In this exercise, we search 11 crystals that contain tungsten for one with a minimum optical phonon frequency of 74.2 cm⁻¹, to within 3.0 cm⁻¹. Each candidate is calculated separately with MACE-MPA-0 in MACE.

For each candidate, the bulk modulus is known from earlier calculations, as shown in the table.

```
candidate,bulk modulus (GPa)
HfWSn2O8 (Pmmm),186
YWO4 (Cmmm),169
W2MoSi5Ge (Cm),268
AlCo2W (P4/mmm),260
ZrWTe8 (P422),38
TaCo6W (Fm-3m),237
Co2RhW (P4/mmm),279
VWO5 (Pmn2_1),132
VWC2 (P-3m1),431
Ir2RuWO8 (Cmmm),244
NbW2Mo3 (Amm2),322
```

Earlier results for crystals that contain tungsten show that those with a higher bulk modulus mostly have a higher minimum optical phonon frequency. We use this to guide the choice.

The first candidate is HfWSn2O8, and its minimum optical phonon frequency comes out as 65.4 cm⁻¹.

The result is below the target. We therefore pick a crystal with a higher bulk modulus, TaCo6W (237 GPa), and get 73.3 cm⁻¹.

This is within the tolerance, so this crystal is the one we were looking for.